I wanted one of 10 films that contain sodium with an ionisation energy of 7.3 eV, within 0.2 eV. The candidates were calculated one by one with HSE06@PBE in GPAW. For the geometries, I used structures that had already been relaxed with PBEsol, a different method.

Earlier calculations give the following band gap for the candidates:

| candidate | crystal structure | film | band gap (eV) |
|---|---|---|---|
| Na3AlGeSe(010) | Ima2 | 20.6 Å | 0.95 |
| K4NaCl5(001) | I4/m | 12.3 Å | 6.27 |
| NaSb(001) | P2_1/c | 11.0 Å | 1.34 |
| NaZnF3(001) | Pnma | 10.8 Å | 6.18 |
| Na2In3AgS6(010) | C2/m | 17.0 Å | 2.16 |
| Na2ZnGeO4(010) | C222_1 | 7.7 Å | 3.93 |
| Na2CdSnS4(001) | I-42m | 16.4 Å | 1.51 |
| NaClO3(001) | P2_1/m | 12.4 Å | 6.76 |
| NaN3(100) | C2/m | 8.9 Å | 5.41 |
| Na4HgP2(11-20) | R-3m | 5.0 Å | 1.34 |

What helps here is that, in earlier results for films that contain sodium, a larger band gap has mostly come with a higher ionisation energy. So the band gap can guide which one to check.

1. Starting with NaN3(100), the calculated ionisation energy is 6.3 eV.
2. That's below the target. Next is K4NaCl5(001), whose band gap is larger at 6.27 eV, and it gives 7.3 eV.

This crystal fits 7.3 eV, which means the search is over after two runs.